The band gap of Ga8SbP7 (Cm) depends on the share of Ga replaced by Al. We look for the share of Ga replaced by Al at which it equals 0.778 eV, within 0.020 eV. All runs use PBE+D3(BJ) in SIESTA. Runs are possible only at the settings 0, 12.5, 62.5, 75 and 100 %.

A first calculation at 62.5 % yields 0.480 eV. That is too low. A single point does not show the trend. A run at 100 % gives 0.781 eV. This lies within the tolerance, so we are done.